Dependence of the mean nearest-neighbour distance of W2Se3S (single layer) on the biaxial strain in its plane

The question here is which biaxial strain in its plane gives W2Se3S (single layer) a mean nearest-neighbour distance of 2.4727 Å, within 0.0010 Å. It is answered by a series of PET-OMAD-S calculations in UPET. Calculations are available only at the settings -2, -1, 0, +1 and +2 %.

A first calculation at 0 % gives a value of 2.4585 Å. The value so far is too low. Since stretching a crystal usually moves its atoms apart, the next run used +2 %, which gave 2.4721 Å. This meets the target of 2.4727 Å within the tolerance, and the search concludes after two runs.